The question is which pressure gives CuBiSeO (P4/nmm) a minimum direct gap of 0.251 eV, allowing a deviation of 0.020 eV. I answer it with FLEUR MaX-R8.1, at the WC level. The structures used here had been relaxed beforehand with r2SCAN, not with the method of the calculations themselves. Calculations can be done at 0, 2.5, 5, 7.5 and 10 GPa and at no other settings.

The run at 5 GPa comes first and gives 0.474 eV.

Too high. To find the direction I need a second point, and at 7.5 GPa I obtain 0.570 eV.

From the last two runs, a straight line points to about −0.8 GPa. At 0 GPa, the nearest available setting, the result is 0.240 eV.

The result falls inside the tolerance, and I stop the search at this point.